The biaxial strain in the (010) plane at which the density of TaNbAsP (Cm) reaches 9.47 g/cm³, within 0.01 g/cm³, is determined from SevenNet-l3i5 calculations performed with SevenNet 0.13.0. No settings other than -2.25, -1.5, -0.75 and 0 % were available for the calculations.

A value of 9.27 g/cm³ results from the initial calculation at 0 %. The value obtained so far was too low. Since stretching a crystal usually lowers its density, the search was moved to -1.5 %, where 9.41 g/cm³ was obtained. From a straight line through the two most recent results, the target is expected at about -2.14 %. At -2.25 %, the nearest available setting, 9.48 g/cm³ is obtained. The result falls within the tolerance, and the search was terminated at this point.